We have 12 crystals of space group P4/mmm that contain tungsten. We want one with a maximum zone-centre phonon frequency without LO shift of 176.27 cm⁻¹, give or take 30.00 cm⁻¹. Each candidate is calculated in turn with MACE-MPA-0 in MACE.

The table gives the known mean atomic mass of each candidate:

\begin{tabular}{lr}
\hline
candidate & mean atomic mass (u) \\
\hline
TaWC2 & 97.2 \\
CoPtW6 & 169.6 \\
WMoO6 & 47.0 \\
PtIrW6 & 186.3 \\
TaWGe4 & 109.2 \\
WSeO6 & 44.9 \\
WTeO6 & 50.9 \\
NbWGe4 & 94.5 \\
Al5NiW2 & 70.2 \\
VWGe4 & 87.6 \\
Ta3Ru2W & 154.8 \\
Ti2TaAlW4 & 129.9 \\
\hline
\end{tabular}

We know something from earlier results. In crystals of space group P4/mmm that contain tungsten, the maximum zone-centre phonon frequency without LO shift is mostly lower when the mean atomic mass is higher. The search uses this.

The first candidate is WSeO6. Its maximum zone-centre phonon frequency without LO shift comes out as 711.22 cm⁻¹.

The last result is too high. So the next candidate has a higher mean atomic mass: Ta3Ru2W, at 154.8 u. It gives 179.21 cm⁻¹.

This is the crystal we wanted. No further candidates are needed.